The question addressed was at what share of Si replaced by Ge the volume per atom of SiO2 (Fd-3m) would be 20.884 Å³, with a tolerance of 0.200 Å³. It was answered by a series of PBEsol calculations in VASP. The calculations were restricted to 0, 25, 50, 75 and 100 %, and no other settings were available.

The initial setting was 25 %, for which 17.994 Å³ was obtained. The result fell short of the target. With only one run, the direction of change was not yet known, so a further run was made at 50 %, which gave 18.901 Å³. The direction of the last step was correct, but the target had not yet been reached. A run at 75 % gave 19.844 Å³. Continuing in the same direction, the next calculation was carried out at 100 % and gave 20.840 Å³. This met the target of 20.884 Å³ within the tolerance, and no further runs were made.